Looking through crystals that contain lithium to match a required mean nearest-neighbour distance

The task was to find which of 17 crystals that contain lithium had a mean nearest-neighbour distance of 1.84 Å, within 0.04 Å. The mean nearest-neighbour distance was calculated with PET-OMat-S in UPET for one candidate at a time.

The mean atomic mass of each candidate was already known and is listed in the following table.

```json
[
  {"candidate": "LiAgSi2B2", "structure": "P-3m1", "mean atomic mass (u)": 32.10},
  {"candidate": "LiAlS2", "structure": "P6_3/mmc", "mean atomic mass (u)": 24.51},
  {"candidate": "LiTi", "structure": "P4/nmm", "mean atomic mass (u)": 27.40},
  {"candidate": "NaLiGe2", "structure": "C2/c", "mean atomic mass (u)": 43.80},
  {"candidate": "Li2Cd2Pd3Pt9", "structure": "Fmm2", "mean atomic mass (u)": 144.60},
  {"candidate": "LiZnPO4", "structure": "I-4", "mean atomic mass (u)": 23.90},
  {"candidate": "Li2AlFeO4", "structure": "Pmn2_1", "mean atomic mass (u)": 20.09},
  {"candidate": "LiLaPbP2", "structure": "Pmmm", "mean atomic mass (u)": 83.00},
  {"candidate": "Li2MgMn3O8", "structure": "R-3m", "mean atomic mass (u)": 23.64},
  {"candidate": "Li3CoNi5Ge3", "structure": "Imm2", "mean atomic mass (u)": 49.26},
  {"candidate": "Li2S", "structure": "Pnma", "mean atomic mass (u)": 15.31},
  {"candidate": "LiCuCl2", "structure": "P3m1", "mean atomic mass (u)": 35.35},
  {"candidate": "Li3VO4", "structure": "Pmn2_1", "mean atomic mass (u)": 16.97},
  {"candidate": "Li3Ga", "structure": "Fm-3m", "mean atomic mass (u)": 22.64},
  {"candidate": "Li2AlGa2As", "structure": "P3m1", "mean atomic mass (u)": 42.54},
  {"candidate": "Li3FeF6", "structure": "R-3", "mean atomic mass (u)": 19.07},
  {"candidate": "SrLi3AlTe4", "structure": "P-43m", "mean atomic mass (u)": 71.76}
]
```

The choice was guided by earlier results for crystals that contain lithium, in which a higher mean atomic mass was mostly found together with a larger mean nearest-neighbour distance.

For the first candidate, NaLiGe2, the mean nearest-neighbour distance was 2.57 Å.

Because the result was too high, the search turned to a lower mean atomic mass. Li3VO4, with a mean atomic mass of 16.97 u, gave 1.83 Å.

The result was within the tolerance, so this crystal was the one looked for.